The aim was to find the pressure at which the volume per atom of NiSi2 (fluorite) reached 12.67 Å³, within 0.06 Å³. This was done with PBE calculations in SIESTA. Runs were possible at 0, 4, 8, 12 and 16 GPa and at no intermediate or further settings.

The search began at 0 GPa, which gave 13.61 Å³. The value so far was too high. Since pressure lowers the volume per atom, the next run used 4 GPa, which gave 13.25 Å³. A linear estimate from the last two runs put the target at about 10.4 GPa, so the next run was made at the nearest available setting, 12 GPa. It gave 12.65 Å³. Since this fell within the tolerance, the search stopped after three runs.